### Tuning the lattice parameter c of GaN (wurtzite) by share of Ga replaced by Al

Problem: find the share of Ga replaced by Al at which the lattice parameter c of GaN (wurtzite) reaches 5.141 Å within 0.010 Å. The lattice parameter c is calculated with PBE in Quantum ESPRESSO. Calculations are available only at the following settings: 0, 33.3, 50, 83.3 and 100 %.

Starting at 0 %, the result is 5.247 Å. With 33.3 %, the next run gives 5.179 Å. This setting was chosen because the first run, made at the outermost available setting, gave a value above the target, which leaves settings on one side only.

A straight line through the two most recent runs puts the target at roughly 52 %. The next run uses 50 %, the closest possible setting, and yields 5.143 Å. The result lies within the tolerance, so the search ends here.